This search concerns 8 crystals that contain titanium, of which one with a density of states at the Fermi level within 0.050 states/eV per atom of 0.465 states/eV per atom is to be found. Each candidate is evaluated separately in SIESTA with PBEsol.

The table below lists the mean nearest-neighbour distance of the candidates, as determined in earlier calculations.

```
candidate          mean nearest-neighbour distance (Å)
TiTaAl4Ni2 (Pmm2)                                 2.54
ZrTiH4 (C2/m)                                     1.93
TiNb (Cmmm)                                       2.81
TiNbGe2 (Amm2)                                    2.71
TiV (Cmmm)                                        2.67
LaTiO3 (P3m1)                                     2.15
TiSi2 (Fddd)                                      2.53
MgTiTlAg (F-43m)                                  2.91
```

In earlier results for crystals that contain titanium, the mean nearest-neighbour distance and the density of states at the Fermi level mostly rise together: a larger mean nearest-neighbour distance goes with a higher density of states at the Fermi level. This trend is used in selecting the next candidate.

The search begins with TiV, giving 2.072 states/eV per atom.

To bring the value down, the search moved to a smaller mean nearest-neighbour distance: ZrTiH4, with 1.93 Å, gave 0.259 states/eV per atom.

To bring the value up, the next pick had a larger mean nearest-neighbour distance. It was LaTiO3, whose mean nearest-neighbour distance was 2.15 Å, and the result was 0.498 states/eV per atom.

This is within the tolerance of the target, so this crystal is the one sought, and the search was ended after three runs.